The aim of this search is a density of states near the Fermi level of 1.003 states/eV per atom within 0.040 states/eV per atom among 12 crystals that contain ruthenium. The density of states near the Fermi level of each candidate was calculated individually with PBEsol in FLEUR. The structures used here are those obtained from an earlier relaxation with PBE.

The following table lists the mean atomic mass of each candidate, which was known before the search.

| candidate | structure | mean atomic mass (u) |
|---|---|---|
| Al4CuRu | P4/mmm | 45.4 |
| V2RuRe | Heusler | 97.3 |
| NiPtRu2 | C2/m | 114.0 |
| CoIrRu2 | I4/mmm | 113.3 |
| HfRu2N3 | P-3m1 | 70.4 |
| Y4MgScRu2 | R-3m | 78.4 |
| CoPtRuSi6 | I4mm | 58.2 |
| CoNiRu2 | P3m1 | 79.9 |
| AlAgRhRu | F-43m | 84.7 |
| Ru2W | cubic Laves | 128.7 |
| Co3RuSi4 | R3 | 48.8 |
| TaRu2 | cubic Laves | 127.7 |

For crystals that contain ruthenium, earlier calculations show that the density of states near the Fermi level mostly rises with the mean atomic mass: a higher mean atomic mass usually comes with a higher density of states near the Fermi level. This guided my choice. For the first candidate, Ru2W, the calculation gives 1.306 states/eV per atom. To bring the result down, I turned to V2RuRe, which has a lower mean atomic mass of 97.3 u. Its result is 0.966 states/eV per atom. With this result, the crystal meets the target value 1.003 states/eV per atom, and no further candidates were needed.